Target: a maximum zone-centre phonon frequency without LO shift of 1067.1 cm⁻¹ (within 20.0 cm⁻¹) among 11 crystals that contain titanium. Candidates are calculated one at a time with PBEsol using ABINIT. For every candidate the mean atomic mass is available beforehand:

```
candidate                  mean atomic mass (u)
BaTiO3 (cubic perovskite)                    47
TiCoBi (half-Heusler)                       105
TiSiO4 (F-43m)                               23
TiSiC2 (R3m)                                 25
TiTaCN (P4/mmm)                              64
TiAu (CsCl type)                            122
TiPbTeO2 (P4mm)                              83
TiC (rock salt)                              30
Ti2RuMo (Heusler)                            73
Ti4C3N (Pm-3m)                               30
CaTiO3 (cubic perovskite)                    27
```

In earlier results for crystals that contain titanium, those whose mean atomic mass is higher mostly have a lower maximum zone-centre phonon frequency without LO shift. The selection follows this rule, restricted to crystals that contain titanium.

Starting with TiPbTeO2, the calculated maximum zone-centre phonon frequency without LO shift is 417.8 cm⁻¹. Too low: the search moves to a lower mean atomic mass, choosing TiSiO4 (23 u). The result is 1071.8 cm⁻¹. This crystal is the one sought, and the search ends after two runs.